The aim is to find, among 15 crystals that contain tantalum, a crystal whose Debye temperature is 476.99 K to within 10.00 K. The Debye temperature was computed with SevenNet-0 in SevenNet 0.13.0, one candidate at a time. The table below lists the mean atomic mass of each candidate, which is already known.

```
candidate,structure,mean atomic mass (u)
Na2TaSbO6,P2_1/c,44.5
BaSrTa2O6,Fm-3m,68.3
TaNbCo4,P-6m2,84.9
TaB2,P6/mmm,67.5
TaBi2SbO8,Cm,70.7
TiTaCo2Rh2Ru2,Pmmm,94.3
LuTa2AlO8,Immm,57.7
HfTiTaRuO8,P-1,53.0
CaTa2O6,Fm-3m,55.3
Ti4TaN5,Immm,44.2
LiTaTe2,P6_3/mmc,110.8
TaNbC2,P-6m2,74.5
TaIrO4,Pmn2_1,72.9
Ca3Ta4SnO14,R-3m,53.9
TaWMoP3,P3m1,92.3
```

For crystals that contain tantalum, earlier results indicate that the Debye temperature is mostly lower where the mean atomic mass is higher. The choice of candidates follows this trend. Starting with BaSrTa2O6, we obtain a Debye temperature of 419.97 K. The value lies below the target. A crystal with a lower mean atomic mass is therefore next: LuTa2AlO8, whose mean atomic mass is 57.7 u. It gives 477.11 K. This crystal therefore meets the requirement, and no further candidates need to be calculated.